Among 12 crystals of three elements, one with a formation energy of -1.266 eV/atom, within 0.060 eV/atom, is sought. Candidates are calculated one at a time with PBEsol in GPAW 26.7.0. The table lists the volume per atom of each candidate, as obtained in earlier calculations.

| candidate | volume per atom (Å³) |
|---|---|
| Co2AgSn (Pmm2) | 14.270 |
| Al2GaF9 (P4/mmm) | 12.684 |
| AgAu2Sn2 (I4_1/amd) | 21.803 |
| Ge5Sn2Te7 (C2/m) | 27.097 |
| In3Br2Cl (P-6m2) | 32.133 |
| AgHF2 (R-3m) | 13.910 |
| Pt2SiGe3 (Cm) | 19.477 |
| CaAl2Si2 (P-3m1) | 20.695 |
| ZnFe5O8 (F-43m) | 9.476 |
| HfTaSi4 (Amm2) | 15.337 |
| Al3Co2Ir (P-3m1) | 12.134 |
| CoP2O6 (P4_2/mnm) | 8.216 |

In earlier results for crystals of three elements, the formation energy is mostly higher where the volume per atom is larger. Candidates are chosen accordingly.

1. Starting with HfTaSi4 gives -0.495 eV/atom.
2. The result is too high, so ZnFe5O8 follows, with a smaller volume per atom of 9.476 Å³. It yields -1.241 eV/atom.

The result is within the tolerance, and this crystal is the one sought.